Problem: which of the 10 crystals that contain tantalum has a formation energy of -0.5602 eV/atom, to within 0.1000 eV/atom? The formation energy is calculated with LDA in SIESTA 5.4.2, one candidate at a time. From earlier calculations, the mean nearest-neighbour distances of the candidates are as follows.

```
candidate     structure  mean nearest-neighbour distance (Å)
Ta3NbS8            Imm2                                2.440
Ca2YTaF12          C222                                2.065
Ba2TaRuO6         Fm-3m                                2.152
TaW4               C2/m                                2.713
TaAlCoCu           Pmm2                                2.410
Ba2TaAsO6        P4/mmm                                2.155
Ta3CN2            P-6m2                                2.199
TaWO3                Cm                                2.036
TiTaO4             Cmmm                                1.974
ZrTa2Nb2MoN6        P-6                                2.061
```

We are guided by earlier results for crystals that contain tantalum: where the mean nearest-neighbour distance is larger, the formation energy is mostly higher as well.

The first candidate is Ca2YTaF12. Its formation energy comes out at -4.0658 eV/atom.

Since the value falls short of the target, we choose a larger mean nearest-neighbour distance: TaW4 (2.713 Å), which gives -0.0779 eV/atom.

Above target, so the next candidate has a smaller mean nearest-neighbour distance. This is Ta3NbS8, at 2.440 Å, giving -1.4186 eV/atom.

Conclusion: the search, which took three runs, did not turn up a suitable crystal. By the guiding rule and the values obtained, the mean nearest-neighbour distance ought to lie between 2.440 Å and 2.713 Å. No untried candidate is in that range. The result nearest to it came from TaW4, at -0.0779 eV/atom.